**Selecting from crystals of space group P-62m by volume per atom**

Target: a volume per atom of 14.7 Å³ ± 0.8 Å³, sought among 14 crystals of space group P-62m. Each candidate is a separate PBE calculation in VASP 6.6.1. For reference, the mean atomic mass of every candidate is given below.

```
candidate  mean atomic mass (u)
La2O3                      65.2
SiB6                       13.3
P3N2                       24.2
Be5Ir                      39.5
TaRu5                     114.4
RbZr2                      89.3
AlCu5                      57.5
ZrNbTe3                   113.4
Li3H2                       4.6
GaAs5                      74.1
LiTa2O5                    56.1
ScAl2N3                    23.5
Mg5SiN2                    22.2
Ni2Cu                      60.3
```

Earlier results for crystals of space group P-62m show that those with a higher mean atomic mass mostly have a larger volume per atom, and this guided the choice of candidates.

Starting with P3N2, the calculated volume per atom is 11.8 Å³.

The value is below the target, so Be5Ir is chosen for its higher mean atomic mass of 39.5 u. Its result is 9.0 Å³.

Against expectation, Be5Ir took the result away from the target. Clearly more than mean atomic mass is involved. The search proceeds with the remaining candidates. To bring the value up, a candidate with a higher mean atomic mass is needed. La2O3, whose mean atomic mass is 65.2 u, gives 23.0 Å³.

Draw a straight line through the last two results. It reaches the target near a mean atomic mass of 50.0 u. The closest remaining candidate is LiTa2O5 (56.1 u), and it gives 14.1 Å³.

As this is close enough to the target of 14.7 Å³, no further crystals were examined.